## Progress on finding a wanted minimum direct gap among crystals that contain germanium

We search 16 crystals that contain germanium for one with a minimum direct gap of 3.148 eV, within 0.100 eV, and calculate the minimum direct gap with PBEsol+D3 in GPAW 26.7.0 for one candidate at a time. All structures have already been relaxed with r2SCAN, and we use them as they are.

We already know the mean atomic mass of all candidates, as the following table shows.

<table>
<tr><th>candidate</th><th>mean atomic mass (u)</th></tr>
<tr><td>GeC (P3m1)</td><td>42</td></tr>
<tr><td>KAlGeO4 (P31c)</td><td>29</td></tr>
<tr><td>SiGeO4 (Cmmm)</td><td>27</td></tr>
<tr><td>Cd2Ge2N3Cl3 (R3)</td><td>52</td></tr>
<tr><td>Ga8GeSnO16 (P-1)</td><td>39</td></tr>
<tr><td>MgCdSiGeO6 (R3)</td><td>33</td></tr>
<tr><td>Zn3Si2GeP6 (C2)</td><td>43</td></tr>
<tr><td>Cs3AuGe4 (Pmmn)</td><td>111</td></tr>
<tr><td>Si5GeN8 (Pm)</td><td>23</td></tr>
<tr><td>Mg3Si2GeP6 (C2)</td><td>32</td></tr>
<tr><td>Hg2Ge2N3Cl3 (R3)</td><td>69</td></tr>
<tr><td>GeSnO4 (P321)</td><td>43</td></tr>
<tr><td>Sr2MgGe2O7 (P-42_1m)</td><td>38</td></tr>
<tr><td>Ge3N4 (P31c)</td><td>39</td></tr>
<tr><td>GeO2 (P3_121)</td><td>35</td></tr>
<tr><td>Mg3ZnGe2O8 (R-3m)</td><td>29</td></tr>
</table>

Among crystals that contain germanium, a higher mean atomic mass mostly goes with a smaller minimum direct gap, according to earlier results. The search uses this to pick candidates.

1. We start with Cs3AuGe4, which gives 0.999 eV.
2. To bring the value up, we take Hg2Ge2N3Cl3, a crystal with a lower mean atomic mass of 69 u. The result is 0.339 eV.
3. Against the rule of thumb, Hg2Ge2N3Cl3 takes us further from the target. The mean atomic mass is clearly not all that counts, and we go on. We are below the target and move to a lower mean atomic mass: SiGeO4, at 27 u, yields 3.157 eV.

The result identifies this crystal as the one sought, which completes the search.